Task: among 11 crystals of space group P-43m, find one with a band gap of 2.4 eV (tolerance 0.1 eV). Method: HSE06@PBE, in GPAW, one candidate per run. Structural relaxation was done separately, with r2SCAN. Each candidate, with its mean atomic mass, which is already known:

| candidate | mean atomic mass (u) |
|---|---|
| Y2Mg3As4 | 61.16 |
| Y2Mg3Bi4 | 120.74 |
| Rb4MoS4 | 62.90 |
| Y2Mg3Sb4 | 81.97 |
| SiSn3C4 | 54.03 |
| Mg3BeTe4 | 74.04 |
| Y2Mg3P4 | 41.62 |
| Ga3InAs4 | 77.96 |
| Mg4Cl5F3 | 27.62 |
| Cd4TeSe3 | 101.77 |
| Be4TeSe3 | 50.07 |

Trend for crystals of space group P-43m from earlier results: higher mean atomic mass, mostly smaller band gap. The candidates are chosen accordingly. Starting with Rb4MoS4, the band gap comes out as 1.4 eV. Since the last result is too low, the next candidate has a lower mean atomic mass: Be4TeSe3, at 50.07 u, giving 2.8 eV. A straight line through the last two results puts the target at a mean atomic mass of about 53.74 u. Nearest among those left: SiSn3C4 (54.03 u), which gives 2.4 eV. This crystal is the one sought, and the search ends.